**Matching the density of LaAlO3 (cubic perovskite) to a target through the share of La replaced by Y**

We searched for the share of La replaced by Y that brings the density of LaAlO3 (cubic perovskite) to 5.44 g/cm³ within 0.05 g/cm³, using r2SCAN in the unnamed code. The possible settings are 0, 25, 50, 75 and 100 %, and no others.

The run at 0 % comes first and gives 6.54 g/cm³. With the first run at an extreme setting and its value too high, the search can only continue to one side. 50 % gives 6.02 g/cm³. Continuing in the same direction to 100 % gives 5.45 g/cm³, since the last step was not enough. At 100 %, 5.45 g/cm³ meets the target of 5.44 g/cm³, after three runs.